Biaxial strain in the (001) plane required for a target mean nearest-neighbour distance in TaNbAl6 (C2/m)

At which biaxial strain in the (001) plane does the mean nearest-neighbour distance of TaNbAl6 (C2/m) come to 2.706 Å, within 0.002 Å? Calculations with PBE in GPAW are used to answer this. Only the following settings can be computed: -2, -1, 0, +1 and +2 %.

The first run, at −1 %, gives 2.716 Å. So far the result is too high. It is known that stretching a crystal usually moves its atoms apart. This points to −2 % as the next setting, and it gives 2.706 Å. This is within the tolerance, and the search ends here.